The target was a volume per atom of 24.4 Å³, within 0.1 Å³, for Ga2SbAs (R3m), to be reached by choosing the pressure. The calculations were done with PBE in VASP. The calculations could be set up only at the following settings: 0, 1.5, 3, 4.5 and 6 GPa.

The first calculation was done at 0 GPa and gave 26.9 Å³.

The value so far was too high. Since pressure lowers the volume per atom, the next run used 3 GPa, which gave 25.5 Å³.

From the last two runs, a linear estimate placed the target near 5.4 GPa. The closest setting that could be used was 6 GPa, where the value was 24.5 Å³.

The run at 6 GPa gave 24.5 Å³, close enough to 24.4 Å³, so no further runs were made. The search took three runs.